The density of states near the Fermi level is to be calculated, candidate by candidate, for 8 crystals of the NiAs type until one matches 0.330 states/eV per atom within 0.007 states/eV per atom. All runs use PBE in FLEUR MaX-R8.1. All structures had been relaxed with r2SCAN prior to these calculations.

For all candidates, the mean atomic mass is available beforehand:

| candidate | mean atomic mass (u) |
|---|---|
| PtSb | 158.42 |
| InS | 73.44 |
| InSe | 96.90 |
| AgSn | 113.29 |
| NbN | 53.46 |
| AuSn | 157.84 |
| TlSe | 141.68 |
| SiC | 20.05 |

Guided by earlier results for crystals of the NiAs type, in which the density of states near the Fermi level is mostly higher where the mean atomic mass is higher, the search proceeds accordingly. First, NbN is calculated, yielding 0.199 states/eV per atom. The value is too low. Next comes AgSn, with a higher mean atomic mass of 113.29 u, giving 0.374 states/eV per atom. From a straight line through the latest two points, the target corresponds to a mean atomic mass of about 98.25 u. We calculate InSe (96.90 u), the closest match, and obtain 0.363 states/eV per atom. To lower the result, the search moves to a lower mean atomic mass with InS (73.44 u), which gives 0.328 states/eV per atom. With the target of 0.330 states/eV per atom met, this crystal is the one sought, found after four runs.